Adjusting pressure to reach a chosen lattice parameter a in HfO2 (P4_2/nmc)

Goal for HfO2 (P4_2/nmc): find the pressure that gives a lattice parameter a of 3.533 Å, to within 0.002 Å. Runs are done in UPET at the PET-OMAD-S level. The available settings are 0, 2.5, 5 and 7.5 GPa, and no others can be run.

At 0 GPa the result is 3.556 Å.

Pressure usually shortens the lattice parameters. With the value too high, that points to 2.5 GPa as the next setting. Result: 3.543 Å.

Straight-line estimate: 4.4 GPa. The run at 5 GPa, nearest to it, yields 3.532 Å.

Target reached, and the search ends after three runs.